The question here is which pressure gives W3MoS8 (P-6m2) a band gap of 0.667 eV, within 0.020 eV, and we settled it with PBEsol calculations in Elk 10.4.9. The crystal structures had been relaxed beforehand with PBE+D3(BJ). The available runs are restricted to 0, 1.5, 3 and 6 GPa, and intermediate settings were not computed.

We started at 6 GPa, which gives 0.459 eV. With the first run at an extreme setting giving too low a value, there was only one way to go, and 3 GPa was run next, giving 0.592 eV. From a straight line through the two latest points, the target should lie at about 1.3 GPa. The closest setting, 1.5 GPa, gives 0.673 eV. The target, 0.667 eV, is thus reached within the tolerance after three runs, and the search ends.